The aim is a density of 8.653 g/cm³ (tolerance 0.010 g/cm³) for TiPtSi2 (Pmn2_1), to be reached by varying the biaxial strain in the (100) plane. Calculations use PBE in VASP. Calculations are available only at -3, -2, -1 and 0 %.

A first calculation at 0 % returns 8.497 g/cm³.

The value obtained so far is too low. It is known that stretching a crystal usually lowers its density, so the search moves to -2 % and obtains 8.648 g/cm³. This lies within the tolerance, and the search ends after two runs.